# ZrB2 (P6/mmm): finding the right pressure for a target Drude plasma energy

What pressure puts the Drude plasma energy of ZrB2 (P6/mmm) at 4.56 eV? Within 0.01 eV is good enough. We try settings one by one with r2SCAN in the unnamed plane-wave code. Runs are possible at 0, 2.5, 5 and 10 GPa. That's the full list.

At 2.5 GPa, the result is 4.58 eV. That's our starting point.

That's too high. One run doesn't tell us which way to go. So we try 10 GPa next. It gives 4.68 eV.

A linear estimate from the last two runs says about 1.0 GPa. Closest available is 0 GPa. It gives 4.56 eV.

That is inside the tolerance. We end the search after three runs.